# Locating a wanted formation energy among crystals that contain molybdenum

The task in this entry is to find, among 12 crystals that contain molybdenum, one whose formation energy is -2.41 eV/atom within 0.09 eV/atom. Each candidate is calculated separately with PBE in GPAW 26.7.0. From earlier calculations, the candidates have the mean nearest-neighbour distances shown here.

```
candidate                  mean nearest-neighbour distance (Å)
VMo2Si6 (Fmmm)                                           2.593
HfTiWMoO8 (Pmmm)                                         2.016
BaMoO3 (cubic perovskite)                                2.200
TiAl2Mo (Pmmm)                                           2.724
AlCuMo2 (P4/mmm)                                         2.627
Zr3MoSi4 (Pm)                                            2.567
MgMoPb2O6 (Fm-3m)                                        2.126
VW2MoSi8 (P2/m)                                          2.587
NbWMo (Cmcm)                                             2.743
IrMo3 (Pm-3n)                                            2.566
FeMo4Se8 (F-43m)                                         2.448
TiCo4Mo (F-43m)                                          2.473
```

For crystals that contain molybdenum, earlier results show that a higher formation energy mostly comes with a larger mean nearest-neighbour distance. This guides my choice among the candidates. Beginning with Zr3MoSi4, I get -0.73 eV/atom. Since the result lies above the target, I choose a candidate with a smaller mean nearest-neighbour distance. It is MgMoPb2O6 (2.126 Å), and the result is -1.77 eV/atom. To bring the value down I take HfTiWMoO8, whose mean nearest-neighbour distance of 2.016 Å is smaller. It yields -2.42 eV/atom. This crystal meets the target of -2.41 eV/atom, so the search ends here.